## Matching a wanted maximum zone-centre phonon frequency without LO shift across crystals that contain magnesium

This workflow searches 13 crystals that contain magnesium for one whose maximum zone-centre phonon frequency without LO shift equals 622.41 cm⁻¹ to within 20.00 cm⁻¹, calculating candidates one after another with PBEsol in VASP.

Each candidate's bulk modulus has been calculated before, and the table below summarizes these results.

```
candidate,structure,bulk modulus (GPa)
Mg5HgO6,P-6m2,118
MgAl4HgO8,F-43m,186
Mg4ZrSnO8,P2/m,141
MgInAg2,Heusler,84
MgZn2AsP,P3m1,74
MgGaInO4,Imma,155
Mg5Se4S,Immm,68
Mg2Cd2TeSe3,P3m1,46
LaMgNO,P4/mmm,126
MgCd3SeS3,R3m,58
Mg5Zn2O7,R-3m,168
MgBeCd2Te4,P3m1,42
Mg3SeS2,I-4m2,55
```

For crystals that contain magnesium, a higher bulk modulus has mostly been found together with a higher maximum zone-centre phonon frequency without LO shift in earlier results. The search uses this to decide which candidate to calculate next. The first calculation, for MgInAg2, yields 207.51 cm⁻¹. The result falls short of the target, so the search moves to MgAl4HgO8, whose bulk modulus of 186 GPa is higher. It gives 811.22 cm⁻¹. From the last two points, a linear estimate suggests a bulk modulus of roughly 154 GPa. The candidate nearest to this is MgGaInO4, with 155 GPa, and its result is 627.62 cm⁻¹. This crystal satisfies the target within the tolerance, which ends the search after three runs.